Which pressure gives BaAg2GeS4 (I-42m) a volume per atom of 23.50 Å³, within 0.20 Å³? Calculations with PBE in the unnamed code settle this. The workflow accepts only 0, 0.3, 0.7, 1.5, 5, 7.5 and 10 GPa as settings, so the answer has to come from this list.

The first run, at 5 GPa, gives 22.03 Å³.

With the value too low, we turn to 0.7 GPa, because pressure lowers the volume per atom. This run gives 23.87 Å³.

A straight line through the last two points meets the target at roughly 1.56 GPa. At 1.5 GPa, the nearest setting, we get 23.47 Å³.

This lies within the tolerance, so the search stops here after three runs.

All runs from this page appear in the following table in the order in which they were made.

| pressure (GPa) | volume per atom (Å³) |
|---|---|
| 5 | 22.03 |
| 0.7 | 23.87 |
| 1.5 | 23.47 |